This part looks for the pressure that gives GeSnS2 (Pmn2_1) a band gap of 0.79 eV, within 0.03 eV. All runs use rVV10 in the unnamed plane-wave code. We can only run the calculation at 0, 2, 4 and 8 GPa.

We start at 0 GPa, which gives 0.90 eV. A first run at the outermost setting gave a value that was too high. The only way to go from there is toward the other end, so we tried 4 GPa next and got 0.67 eV. From a straight line through the two latest points, the target should lie near 1.9 GPa. At 2 GPa, the nearest available setting, we get 0.79 eV. That falls within the tolerance, which finishes the search after three runs.

For reference, here are all the runs described above, in the order we made them.

```
pressure (GPa)  band gap (eV)
0                        0.90
4                        0.67
2                        0.79
```